### A screen of crystals of space group P3m1 for a desired maximum zone-centre phonon frequency without LO shift

This section seeks, among 15 crystals of space group P3m1, a crystal whose maximum zone-centre phonon frequency without LO shift equals 465 cm⁻¹ to within 20 cm⁻¹, with each candidate calculated in turn using r2SCAN as implemented in the unnamed plane-wave code. Previous calculations supply the volume per atom of all candidates considered here, which are listed in the following table.

<table>
<tr><th>candidate</th><th>volume per atom (Å³)</th></tr>
<tr><td>TaWMoP3</td><td>14.9</td></tr>
<tr><td>GaB2As3</td><td>16.5</td></tr>
<tr><td>MgCd3Se2S2</td><td>26.4</td></tr>
<tr><td>Al3GaIn2P6</td><td>22.2</td></tr>
<tr><td>NbWSiC</td><td>13.2</td></tr>
<tr><td>TiV2MoN4</td><td>9.2</td></tr>
<tr><td>Zn2Hg2TeS3</td><td>24.7</td></tr>
<tr><td>YScGaN3</td><td>11.8</td></tr>
<tr><td>Al2InN3</td><td>12.1</td></tr>
<tr><td>Al2Ga4Sb3P3</td><td>24.6</td></tr>
<tr><td>Zn3TeSeS</td><td>23.5</td></tr>
<tr><td>GaNiCu</td><td>12.2</td></tr>
<tr><td>ZrHfCN</td><td>12.3</td></tr>
<tr><td>Al3CoCu</td><td>13.9</td></tr>
<tr><td>AlIn2Sb2As</td><td>30.9</td></tr>
</table>

The choice of candidates is guided by earlier results for crystals of space group P3m1, in which the maximum zone-centre phonon frequency without LO shift is mostly lower where the volume per atom is larger. For the first candidate, MgCd3Se2S2, the result is 354 cm⁻¹. The result lies below the target, so the next candidate should have a smaller volume per atom. This is Al3GaIn2P6, whose volume per atom is 22.2 Å³, and it yields 461 cm⁻¹. This crystal thus meets the target of 465 cm⁻¹, which concludes the search.